Setting the strain along [010] under uniaxial stress to hit a target uniaxial stress for Co5RuW2 (Amm2)

The question was which strain along [010] under uniaxial stress brings the uniaxial stress of Co5RuW2 (Amm2) to -15.75 GPa, give or take 1.00 GPa. I answered it with LDA runs in SIESTA 5.4.2. We can only run it at -3, -1.5, +1.5 and +3 %.

At +3 %, the result was 11.75 GPa. The value so far is too high. We know that more stretching needs more tensile stress. So I tried -1.5 % next. It gives -7.61 GPa. A straight line through the last two runs reaches the target at about -3.4 %. The nearest available setting is -3 %. It gave -16.40 GPa. This lies within the tolerance of the target. The search took three runs.